We look for the pressure at which Pt4SiGe (C2/m) has a lattice parameter b of 3.9250 Å, within 0.0010 Å. All runs use PBEsol in the unnamed code. At present, runs can be done only at 0, 1.5, 3 and 6 GPa.

Run 1 at 0 GPa gives 3.9284 Å. It is known that pressure usually shortens the lattice parameters. With the value too high, the next setting is 1.5 GPa, and it gives 3.9221 Å. The target of 3.9250 Å lies between the results for 0 GPa and 1.5 GPa, which are neighbouring settings, but neither result is within tolerance. The closest is 1.5 GPa, with 3.9221 Å. A straight line between the two results reaches the target at about 0.8 GPa.